We seek the pressure at which ZrTi2VSi4 (Pmmm) has a volume per atom of 14.24 Å³, within 0.05 Å³. The calculations use LDA in the unnamed plane-wave code. We can run the calculation at 0, 3, 6 and 12 GPa, and at no other setting.

A run at 12 GPa comes first. It returns 13.28 Å³. The value so far is too low. We know that pressure lowers the volume per atom. The next setting is therefore 6 GPa. It gives 13.72 Å³. A straight line through the last two runs reaches the target at about -1.1 GPa. The nearest available setting is 0 GPa. It gives 14.24 Å³. The result is close enough to 14.24 Å³. No further run is needed.